A crystal with a formation energy of −2.623 eV/atom within 0.100 eV/atom is sought among 13 crystals of four elements. The calculations, performed one candidate at a time, employ r2SCAN in VASP.

For every candidate, the mean atomic mass is available beforehand and is summarized in the table.

```
candidate   structure  mean atomic mass (u)
Zn2Al3GaO8         Cm                  29.2
Ti4ZnSiC2       P-6m2                  38.6
Al2GaInSb4         P1                  90.7
RbScHf2O6        Amm2                  58.3
NbWPC            Pmma                  79.9
TiMoSi3Ge        Amm2                  50.1
ScTaPb2O6        C2/m                  73.6
MgSiSnO5         Amm2                  31.4
V2Ru3MoSi3       Amm2                  65.0
GaCd2AuS4       I-42m                  77.5
Cd6TeSe3S2         Pm                  91.9
Sn3PbSeS3        Immm                  92.3
CaZn2CdO4        P3m1                  43.4
```

Among crystals of four elements, previous calculations indicate that a higher mean atomic mass generally accompanies a higher formation energy, and the selection is made accordingly.

We begin with CaZn2CdO4, for which the formation energy comes out as −1.816 eV/atom.

This result is too high, so a crystal with a lower mean atomic mass is chosen next: Zn2Al3GaO8, with a mean atomic mass of 29.2 u. It gives −2.591 eV/atom.

This identifies the crystal sought, and no further candidates need to be examined.